To find a crystal among 11 crystals that contain hafnium whose band gap is 2.52 eV, within 0.10 eV, we run optB86b-vdW calculations in VASP for one candidate at a time. Before these calculations, all structures were relaxed with PBE.

For each candidate, the mean atomic mass is known in advance, as listed here.

```
candidate           mean atomic mass (u)
HfTi2Pb3O9 (P-3m1)                    69
HfPb4O6 (R-3c)                       100
HfRh3 (Cu3Au type)                   122
HfVN2 (P3m1)                          64
HfZn2SnO6 (R3)                        52
HfZn2SiO6 (R3)                        43
Zr2HfO6 (P-3m1)                       51
HfCo2Si2 (I4/mmm)                     71
HfS2 (P2_1/c)                         81
Li2HfWSe6 (R3)                        85
ZrHf7C8 (C2/m)                        90
```

In earlier results for crystals that contain hafnium, the mean atomic mass and the band gap mostly move in opposite directions, those with a higher mean atomic mass having a smaller band gap. We follow this trend in choosing. A first calculation for Li2HfWSe6 yields a band gap of 0.33 eV. Being below the target, this points to a lower mean atomic mass, so we try Zr2HfO6 at 51 u. It yields 3.42 eV. From a linear estimate based on the last two candidates, a mean atomic mass of about 61 u should meet the target. The nearest remaining crystal is HfVN2, with 64 u, and its result is 0.00 eV. A linear estimate from the last two results suggests a mean atomic mass near 54 u. The closest remaining candidate is HfZn2SnO6, at 52 u, which yields 2.53 eV. The result agrees with 2.52 eV within the tolerance, so this is the crystal that was sought.